For ZnCdSe2 (P3m1), the strain along [1-100] under uniaxial stress is sought that gives a band gap of 1.494 eV to within 0.009 eV. Each setting is evaluated with GLLB-SC in GPAW. The geometries come from an earlier relaxation with PBEsol. Calculations are available only at -3, -2, -1 and 0 %, so the question can be answered only for these settings.

A first calculation is made at 0 % and gives 1.610 eV.
Because the opening run at the extreme end of the range already produced a value above the target, the search could move in one direction only. At -1 % the result was 1.566 eV.
Drawing a straight line through the two most recent results puts the target near -2.6 %. The closest setting that can be used, -3 %, yields 1.479 eV.
With the target enclosed by the values at -3 % and -1 %, a run at the intermediate setting -2 % follows. The result is 1.522 eV.
The target 1.494 eV falls between the results for -3 % and -2 %, which are adjacent settings. Both miss the tolerance. Closest: -3 %, at 1.479 eV. A straight line between the two results crosses the target near -2.7 %.